Calculations with VASP at the PBEsol level were used to find the biaxial strain in the (010) plane for which the volume per atom of Lu2CoRu5B4 (Cmmm) lies within 0.020 Å³ of 12.450 Å³. Only a fixed set of settings could be run, namely -1, 0, +1 and +2 %.

A first run at 0 % resulted in 12.323 Å³. It is known that stretching a crystal usually gives it more volume. Because the current value was too low, this pointed to +2 % as the next setting, and the run there gave 12.593 Å³.

The last two runs, joined by a straight line, point to about +0.9 %. I therefore calculated at +1 % and obtained 12.457 Å³. Since this value lies within the tolerance, no further runs were needed, and the search took three runs in total.